## Matching a target minimum optical phonon frequency within a set of crystals that contain antimony

We search 9 crystals that contain antimony for one with a minimum optical phonon frequency of 87.13 cm⁻¹ to within 3.00 cm⁻¹, running PBEsol calculations in the unnamed plane-wave code one candidate at a time. Earlier calculations give the bulk modulus of each candidate, listed below.

| candidate | structure | bulk modulus (GPa) |
|---|---|---|
| SbAs3 | Pm | 52 |
| AlIn5Sb3As3 | P3m1 | 49 |
| Al4SbAsP2 | I-42m | 73 |
| In2Ag2SnSb | P-4m2 | 64 |
| Al2BSb2As | Cm | 72 |
| In7Sb6As | R3m | 44 |
| Mo2SbAs | P-6m2 | 178 |
| Y3Sb2S | P-3m1 | 74 |
| GaAlSb2 | Pmn2_1 | 53 |

Earlier results for crystals that contain antimony show that those with a higher bulk modulus mostly have a higher minimum optical phonon frequency. We use this to guide the choice. The search begins with Al2BSb2As, which gives 67.07 cm⁻¹. Too low. We move to Y3Sb2S, whose bulk modulus is higher at 74 GPa, and get 88.80 cm⁻¹. That lies close enough to 87.13 cm⁻¹, so this is the crystal the search was meant to find.